For Si3Ge5Pb2 (I-4m2), runs with r2SCAN in the unnamed code were used to locate the share of Ge replaced by P that gives a distance to the site's neighbours of 2.525 Å ± 0.001 Å. The search is restricted to the computed settings, namely 0, 4, 10 and 20 %.

The search begins at 4 %, where the result is 2.531 Å.

The result lies above the target. To establish the direction, a second calculation is performed at 20 %, which yields 2.523 Å.

The results at 4 % and 20 % bracket the target. A run at the intermediate setting 10 % gives 2.528 Å.

Between the adjacent settings 10 % and 20 % the result passes 2.525 Å, but neither setting gives a value within the tolerance. The best available is 20 %, which gives 2.523 Å. Interpolating linearly between the two suggests that the target would be reached near 16.0 %.